## How the pressure is chosen to give Zr4AlN3 (P6_3/mmc) a wanted lattice parameter a

For Zr4AlN3 (P6_3/mmc), a lattice parameter a of 3.1582 Å is wanted, with a tolerance of 0.0020 Å. The pressure is changed from run to run, and the lattice parameter a is calculated each time with LDA in SIESTA. Runs are restricted to a fixed set of settings, namely 0, 2.5, 5, 7.5 and 10 GPa.

A value of 3.2035 Å is found in the first run, which is made at 0 GPa. The result obtained so far is too high. This can be corrected by using the fact that pressure usually shortens the lattice parameters. On that basis 5 GPa is chosen, giving 3.1799 Å. A straight line through the last two runs reaches the target at about 9.6 GPa. The nearest setting available is 10 GPa, where 3.1581 Å is obtained. The result is close enough to the target, 3.1582 Å, and no further runs are needed. In total, three runs were made.